Find the biaxial strain in the (0001) plane at which SrAl2Si2 (P-3m1) has an in-plane stress of 3.068 GPa, within 0.300 GPa. The runs use PBE in VASP 6.6.1. Runs are possible only at -3, -1.5, +1.5 and +3 %.

A first run at +3 % yields 3.716 GPa. The value is too high. We know that more stretching needs more tensile stress, so −1.5 % is the setting to try, and it yields −2.344 GPa. Between −1.5 % and +3 % the result crosses the target, so the next setting is +1.5 %. It gives 2.031 GPa. The target 3.068 GPa falls between the results for the adjacent settings +1.5 % and +3 %, and neither lies within the tolerance. The closest result is 3.716 GPa, for +3 %. A linear estimate gives about +2.4 %.